### Progress on adjusting thickness of a film with (11-20) faces to bring the mean nearest-neighbour distance of AuPd (WC type) to a target value

We want to find the thickness of a film with (11-20) faces at which the mean nearest-neighbour distance of AuPd (WC type) comes to 2.7187 Å, to within 0.0020 Å, using PET-OMat-S calculations in UPET. Only the settings 4.2, 5.6, 7 and 8.4 Å are available for runs.

Our first calculation was done at 5.6 Å. It gives 2.7368 Å.
The value is above the target. With only one point we cannot yet see the direction, so the next run was at 8.4 Å, giving 2.7506 Å.
The value moved the wrong way, so the next setting is 4.2 Å, on the other side, with a result of 2.7191 Å.
That meets the target of 2.7187 Å within the tolerance, which ends the search after three runs.

The table below lists all runs described above, in the order in which they were made.

\begin{tabular}{lr}
\hline
thickness (Å) & mean nearest-neighbour distance (Å) \\
\hline
5.6 & 2.7368 \\
8.4 & 2.7506 \\
4.2 & 2.7191 \\
\hline
\end{tabular}